We ask at which pressure the lattice parameter a of K2LuAgCl6 (Fm-3m) reaches 10.464 Å, within 0.020 Å. We answer this with PBE calculations in VASP. Calculations are available only at 0, 1, 2 and 4 GPa.

We begin with 0 GPa, which gives 10.584 Å. The result to date is too high. The next step follows from the fact that pressure usually shortens the lattice parameters. Setting 1 GPa gives 10.461 Å. The target, 10.464 Å, is thus met within the tolerance. In total the search took two runs. Interpolating the runs, we estimate that 0.98 GPa would give exactly 10.464 Å.